Surface energy across films with (11-20) faces and choice of a crystal with the wanted value

Which of 9 films with (11-20) faces has a surface energy of 2.7 J/m², within 0.1 J/m²? To answer this, the surface energy was calculated for one candidate at a time with PBEsol in GPAW.

Listed below is the mean nearest-neighbour distance for each candidate, as known from earlier calculations.

```
candidate        crystal structure    film  mean nearest-neighbour distance (Å)
TiTaSi2(11-20)               P-6m2   8.7 Å                               2.5643
SiC(11-20)                    P3m1   4.6 Å                               1.6841
YSi2(11-20)                 P6/mmm  10.2 Å                               2.5596
LuYO3(11-20)              P6_3/mmc   5.5 Å                               2.1225
HfTiC(11-20)                   R3m   6.3 Å                               2.0803
AlBSbAs(11-20)                P3m1   3.8 Å                               2.1573
ScAlInN3(11-20)               P3m1   9.4 Å                               2.0565
MoB2(11-20)                 P6/mmm   7.6 Å                               1.9356
SnPbSeS(11-20)                 R3m  10.5 Å                               2.6793
```

Among films with (11-20) faces, a larger mean nearest-neighbour distance has mostly gone with a lower surface energy in earlier results, and the choice of candidates follows this trend.

The search opens with SnPbSeS(11-20), whose surface energy comes out at 0.4 J/m². Below target. Next is MoB2(11-20), chosen for its smaller mean nearest-neighbour distance (1.9356 Å), with the result 2.6 J/m². Because this result lies within the tolerance, this crystal is the one sought, identified after two runs.